We look for the volume per atom that gives BAs (zinc blende) a pressure of 0.7 GPa, within 0.1 GPa, using revPBE+D3(BJ) calculations in VASP. You may choose from 12.799, 13.324, 13.354, 13.626 and 13.865 Å³, and no other settings are possible.

Starting at 13.354 Å³, the result is 0.4 GPa.

So far the result is too low, and it is known that a smaller volume means a higher pressure. The search therefore continues with 12.799 Å³ and obtains 7.1 GPa.

Drawing a straight line through the last two results gives an estimate of about 13.329 Å³. We run at 13.324 Å³, the nearest available setting, and get 0.7 GPa.

The target of 0.7 GPa is now met within the tolerance, and the search is complete.